# Matching a chosen density within crystals of three elements

The search covers 9 crystals of three elements, looking for a density of 5.25 g/cm³ give or take 0.20 g/cm³. Each candidate is calculated in turn, with PBE in VASP. Each candidate's mean atomic mass is known beforehand. The values are as follows.

```
candidate,structure,mean atomic mass (u)
Hf3Ni2Si3,Cmcm,92
CrAuS2,P-3m1,78
LaMnCo,Imma,84
Li2CdSn,Heusler,61
Fe4PdPt3,Cmmm,114
AlSb2P3,P-6m2,61
NbCu3S4,P-43m,51
CeAl2Ga2,I4/mmm,67
Mo6SnAs,Pm-3,96
```

Earlier results for crystals of three elements show that those with a higher mean atomic mass mostly have a higher density. This guides the choice here, though the rule is drawn from crystals of three elements only. The search starts with NbCu3S4, whose density comes out at 4.02 g/cm³. Below the target, so the search moves to a higher mean atomic mass. Li2CdSn, with 61 u, gives 5.31 g/cm³. This is the crystal in question, and the search ends.